Finding the biaxial strain in the (001) plane that gives Al2GeSe (I-42d) a chosen mean nearest-neighbour distance

For Al2GeSe (I-42d), the mean nearest-neighbour distance should reach 2.476 Å, within 0.001 Å. The biaxial strain in the (001) plane needed is found with SevenNet-0 in SevenNet. The choice is limited to -2.4, -1.6, -0.8 and 0 %, since runs are possible only there.

A first run at 0 % yields 2.480 Å. The value so far is too high. Since stretching a crystal usually moves its atoms apart, the next setting is −1.6 %, which gives 2.471 Å. The last two runs, joined by a straight line, point to about −0.71 %. At −0.8 %, the nearest available setting, the value is 2.476 Å. The search therefore ends, since the result is within the tolerance.